The aim here is to find the strain along [100] under uniaxial stress at which Sn4SeS7 (Pm) has a transverse strain of 0.9 %, within 0.1 %. The transverse strain was calculated with SevenNet-l3i5+D3(BJ) in SevenNet. The setting can take only the values -3, -1.5, +1.5 and +3 %, and no other values were available for the calculations.

We started at +3 %, which gives -0.9 %. Our value is too low. We know that a crystal that is stretched in one direction usually shrinks across it, so the next setting to try is -1.5 %, and it yields 0.5 %.

Fitting a straight line to the last two points gives an estimate of about -2.8 %. The next run is at the nearest available setting, -3 %, and gives 0.9 %. With this, the target of 0.9 % is met within the tolerance, and the search is finished after three runs.